For WMo3S8 (single layer), the band gap depends on the strain along a shortest lattice vector under uniaxial stress. The search seeks a band gap of 2.00 eV, within 0.03 eV. The calculations use GPAW 26.7.0 with GLLB-SC. The calculations used structures relaxed beforehand with r2SCAN. The possible settings are 0, +1.5, +3 and +4.5 %. Values between them were not calculated.

The first run, at +3 %, gives 1.91 eV. The result is too low. A second run at 0 % shows the direction. It gives 2.25 eV. Since the target lies between the values at 0 % and +3 %, the next setting is +1.5 %. It yields 2.07 eV. Between the neighbouring settings +1.5 % and +3 %, the result crosses the target of 2.00 eV. Both results remain outside the tolerance. Of the two, +1.5 % comes closest, with 2.07 eV. By a straight line, the target would be reached at about +2.2 %.